For NaSrHfNbO6 (F-43m), the biaxial strain in the (001) plane is varied until the calculated volume per atom equals 13.436 Å³ within 0.030 Å³. All runs use PBEsol in VASP 6.6.1. Calculations are available only at the settings 0, +1, +2 and +3 %.

Starting at 0 %, the calculation produces 13.027 Å³. The value so far is too low. Since stretching a crystal usually gives it more volume, the next run used +1 %, which gave 13.237 Å³. A linear estimate from the last two results places the target near +1.9 %. The closest setting that can be used is +2 %, and it yields 13.451 Å³. Since this value is within the tolerance of the target value, no further runs are needed.